We look for the share of Sn replaced by Si that brings the density of Li2SnF6 (P321) to 3.4 g/cm³, with a tolerance of 0.1 g/cm³, using r2SCAN calculations in the unnamed code. The runs are restricted to 0, 33.3, 66.7 and 100 %, and no other settings can be used.

At 0 %, the first calculation gives 4.0 g/cm³. At the extreme setting the value is too high. With no setting further out to try, the search has to continue on the opposite side, and 33.3 % is the next candidate. Its result is 3.7 g/cm³.

A linear estimate from the last two runs puts the target at about 67 %. The nearest setting we can use is 66.7 %, giving 3.4 g/cm³. This result is close enough to the target, so no further runs are needed.